To identify the pressure giving a density of 8.940 g/cm³ (tolerance 0.030 g/cm³) for HfNb7C2N6 (Pmm2), we performed revTPSS calculations in VASP at several settings. Runs are available at 0, 5, 10 and 15 GPa and at no other settings.

The initial setting of 15 GPa results in 9.122 g/cm³.
The value obtained so far is too high. Since pressure raises the density, the next run was made at 5 GPa, which gives 8.864 g/cm³.
The last two values, joined by a straight line, point to about 7.9 GPa. Since 10 GPa is the closest available setting, it was used next and gives 8.997 g/cm³.
Neither 5 GPa nor 10 GPa, which are neighbours among the available settings, gives a result within the tolerance, although the target of 8.940 g/cm³ lies between the two. The closer is 10 GPa, at 8.997 g/cm³. A straight-line estimate between the two results places the target at approximately 7.9 GPa.